## Selecting a crystal from crystals of two elements by its minimum direct gap

The task is to find, among 10 crystals of two elements, one with a minimum direct gap of 0.74 eV to within 0.10 eV. I run PBE in CP2K for one candidate after another. Before these calculations, I relaxed the crystal structures with PBEsol. The mean atomic mass of all candidates is known beforehand. It is given in the following table.

\begin{tabular}{lrr}
\hline
candidate & structure & mean atomic mass (u) \\
\hline
Hf3N4 & I-43d & 84.50 \\
SiGe & R-3m & 50.36 \\
ZrO2 & P4\_2/nmc & 41.07 \\
Ga2O3 & R-3 & 37.49 \\
SiC7 & P3m1 & 14.02 \\
Si2Ge & C2/m & 42.93 \\
V2O5 & Pmmn & 25.98 \\
SiGe4 & Imma & 63.72 \\
HgP2 & P4\_32\_12 & 87.51 \\
Bi2O3 & Fdd2 & 93.19 \\
\hline
\end{tabular}

The choice follows what earlier results show for crystals of two elements, namely that the minimum direct gap tends to fall as the mean atomic mass rises.

1. The first candidate is SiGe4, with a minimum direct gap of 0.31 eV.
2. That is too low, so I take a crystal with a lower mean atomic mass next: Si2Ge, whose mean atomic mass is 42.93 u. It gives 0.69 eV.

This crystal meets the target, and I end the search.